Goal: a lattice parameter a of 3.276 Å (within 0.008 Å) for Mo (bcc), to be reached by adjusting the share of Mo replaced by Ta. All runs used PET-OMAD-S in UPET. The runs were limited to 0, 25, 50, 75 and 100 %. No other settings were possible.

The first run, at 50 %, gave 3.195 Å. Too low. With only one point the direction was not known, so a second run followed at 0 %, giving 3.130 Å. The last step went the wrong way, so the next run was at 75 %, on the other side. It gave 3.236 Å. Still short of the target after a step in the right direction, so the setting was moved on to 100 %. Result: 3.281 Å. That met the target within the tolerance. The search was closed after four runs. By interpolation between the runs, the setting for exactly 3.276 Å was about 97.2 %.

The full list of runs, in order of execution, is given below.

| share replaced (%) | a (Å) |
|---|---|
| 50 | 3.195 |
| 0 | 3.130 |
| 75 | 3.236 |
| 100 | 3.281 |